For La2SO6 (C2/c), we look for the thickness of a film with (001) faces at which the mean nearest-neighbour distance comes to 1.848 Å, allowing 0.002 Å either way. We use PBEsol in VASP for each calculation. Only the settings 4, 7.9, 11.9 and 15.9 Å can be used for the runs, so we have to pick from this list.

We start at 15.9 Å and get 1.855 Å.

Here is what we know so far: the first run used the end of the range, and its value is too high. The remaining settings all lie on one side of it. Trying 7.9 Å next, we get 1.830 Å.

Between 7.9 Å and 15.9 Å the value passes the target, so we run at 11.9 Å next and get 1.848 Å.

We have hit the target of 1.848 Å closely enough, so no more runs are needed. In total the search took three runs.